Here is our question. Which of 8 crystals of space group Pmmn has a band gap of 2.0 eV, within 0.1 eV? We calculate the band gap for one candidate at a time, using HSE06@PBE in GPAW. Keep in mind how the structures were prepared. They were relaxed earlier with rev-vdW-DF2.

The table below lists the mean atomic mass of every candidate. These values are already known.

```
candidate  mean atomic mass (u)
AlBN2                      16.5
GaSBr                      60.6
WMoTe4                    131.7
Sb2O3                      58.3
WMoSe4                     99.3
Sn2PbO3                    82.1
InBN2                      38.4
MoTeSe                    100.8
```

For crystals of space group Pmmn, a higher mean atomic mass mostly goes with a smaller band gap. Earlier results show this. It helps us pick the next candidate.

Let us begin with WMoTe4. Its band gap is 1.2 eV. This result is too low. So we pick a crystal with a lower mean atomic mass. We choose MoTeSe, whose mean atomic mass is 100.8 u. It gives 1.2 eV. The result is below what we want. We turn to Sn2PbO3, which has a lower mean atomic mass of 82.1 u. Its calculation gives 1.1 eV. This step did not help. The result for Sn2PbO3 went the wrong way. The mean atomic mass is only a rough guide. So we keep searching. A value below the target calls for a crystal with a lower mean atomic mass. The choice falls on Sb2O3 (58.3 u), which yields 2.0 eV. This crystal fits. The search is over.